Target: electron affinity of 3.6 eV, tolerance 0.1 eV, among 8 films that contain sulfur. Electron affinity is computed per candidate, using PBE+D3 in VASP. All structures were relaxed with PBEsol before these calculations.

For each candidate, band gap is already known from earlier calculations:

| candidate | crystal structure | film | band gap (eV) |
|---|---|---|---|
| AlAgS2(11-20) | P3m1 | 15.7 Å | 1.61 |
| Cd5TeSe2S2(100) | I-4m2 | 8.6 Å | 1.13 |
| CdSO4(100) | Pmn2_1 | 6.5 Å | 3.09 |
| AlInS3(11-20) | R3c | 12.6 Å | 1.10 |
| ZnS(10-10) | wurtzite | 13.1 Å | 2.33 |
| Cd2HgSeS2(11-20) | P3m1 | 4.2 Å | 1.75 |
| SnS2(001) | Fd-3m | 7.8 Å | 1.08 |
| Zn2CdHgS4(010) | Cm | 5.9 Å | 2.05 |

Earlier results on films that contain sulfur show a trend: where band gap is larger, electron affinity is mostly smaller. Candidates are chosen with this in mind.

1. Starting with Cd2HgSeS2(11-20), the electron affinity comes out as 3.9 eV.
2. Result too high. Next candidate Zn2CdHgS4(010), band gap 2.05 eV, larger than before. Result 4.0 eV.
3. Zn2CdHgS4(010) breaks the rule of thumb. Other factors besides band gap matter here. Result too high. Next candidate ZnS(10-10), band gap 2.33 eV, larger than before. Result 3.6 eV.

That matches the target of 3.6 eV, so this crystal is the answer. Search closed after three runs.